Finding the share of Ga replaced by In that gives Ga2C3N6 (R-3c) a chosen band gap

Calculations with PBEsol in Quantum ESPRESSO 7.5 are used to answer one question: at which share of Ga replaced by In does Ga2C3N6 (R-3c) reach a band gap of 2.04 eV, within 0.01 eV? Runs can only be made at 0, 25, 50, 75 and 100 %.

Our first run is at 50 %. It yields 2.01 eV. We are below the target so far. To learn which way to go, we calculate at 100 % as well, which gives 2.14 eV. The target is now enclosed by the runs at 50 % and 100 %. We pick 75 % in between and obtain 2.04 eV. This meets the target of 2.04 eV within the tolerance. The search took three runs.